# Finding the share of Ca replaced by Mg that gives CaS (rock salt) its wanted mean nearest-neighbour distance

At which share of Ca replaced by Mg does the mean nearest-neighbour distance of CaS (rock salt) reach 2.5844 Å, within 0.0100 Å? Calculations with PET-OMAD-S in UPET 0.3.1 answer this. The available runs use 0, 25, 50, 75 and 100 %, and nothing lies in between.

At 25 %, the first calculation yields 2.7690 Å. Too high, and with only one run we cannot yet choose a direction. At 50 %, the second run yields 2.7178 Å. The value moves toward the target without reaching it. A run further on, at 75 %, returns 2.6579 Å. The direction is right, the step too small. At 100 %, further along, we obtain 2.5889 Å. This lies within the tolerance, so the search stops after four runs.